**A search among crystals of space group Pmm2 that contain phosphorus for a given lattice parameter a**

The task is to find, among 10 crystals of space group Pmm2 that contain phosphorus, a crystal with a lattice parameter a of 4.63 Å, within 0.03 Å. Candidates are calculated one at a time with PET-OMat-S in UPET 0.3.1. Each candidate is listed below with its mean atomic mass, which is already known.

| candidate | mean atomic mass (u) |
|---|---|
| AlGaPN | 35.4 |
| Al6Sb5P | 66.8 |
| InBAsP | 57.9 |
| TaCrMo2P4 | 68.6 |
| Na4Mn4As3P | 47.3 |
| GaInAsP | 72.6 |
| Al4Bi2SbP | 84.8 |
| Al6Sb3As2P | 59.0 |
| Ga6Sb5P | 88.2 |
| In6Sb5P | 110.7 |

As a guide, earlier data on crystals of space group Pmm2 that contain phosphorus show that the lattice parameter a is mostly larger for those whose mean atomic mass is higher. First, Al6Sb3As2P is calculated. Its lattice parameter a is 4.20 Å. With the result too low, the search turns to a higher mean atomic mass. GaInAsP, with 72.6 u, gives 4.11 Å. The result for GaInAsP moved away from the target, contrary to the working rule, so the mean atomic mass does not determine the outcome alone. The search continues. With the result too low, the search turns to a higher mean atomic mass. Ga6Sb5P, with 88.2 u, gives 4.32 Å. Since the value falls short of the target, a crystal with a higher mean atomic mass is chosen next. This is In6Sb5P, at 110.7 u, which gives 4.61 Å. The result agrees with the target of 4.63 Å within the tolerance. The search ends with this crystal.